The mean nearest-neighbour distance of MnFe2Co (C2/m) was to be brought to 2.4195 Å, within 0.0040 Å, by choice of the strain along [100] under uniaxial stress. The runs used PBE in VASP. Only the settings -3.6, -2.4, -1.2 and 0 % were available for the runs.

The search began at 0 %, which gave 2.4459 Å.

So far the value had been too high. It is known that stretching a crystal usually moves its atoms apart. On that basis −2.4 % was chosen next, and it gave 2.4104 Å.

The runs at −2.4 % and 0 % lay on either side of the target, so −1.2 % came next, with 2.4324 Å.

No setting met the tolerance. The target of 2.4195 Å lay between the results for the neighbouring settings −2.4 % and −1.2 %, but neither was close enough. The closer of the two was −2.4 %, with 2.4104 Å. A straight line between the two results reached the target at about −1.9 %.